The question here is which biaxial strain in the (0001) plane gives TaMo3Se3S5 (P3m1) a mean nearest-neighbour distance of 2.477 Å, within 0.001 Å. We calculate the mean nearest-neighbour distance with r2SCAN+D3(BJ), using VASP. The calculations are possible at 0, +1, +2 and +3 % and at no other setting.

The first run, at 0 %, gives 2.461 Å.

The current value is too low, and stretching a crystal usually moves its atoms apart. The next setting is therefore +2 %. It returns 2.477 Å. Since the value is within the tolerance, the search ends.